Finding the pressure at which Mg4ZnSnO6 (P2/m) reaches a target lattice parameter b

We want the pressure at which Mg4ZnSnO6 (P2/m) has a lattice parameter b of 3.0288 Å. A tolerance of 0.0020 Å is allowed. The runs use PBEsol in VASP. Runs are possible only at 0, 2, 4 and 6 GPa.

The search begins at 0 GPa, where the value is 3.0568 Å. The current result is too high. We know that pressure usually shortens the lattice parameters. So we move to 2 GPa. The result there is 3.0432 Å. Draw a straight line through the last two points. It hits the target near 4.1 GPa. The next run is at 4 GPa and gives 3.0297 Å. Close enough. The search stops after three runs.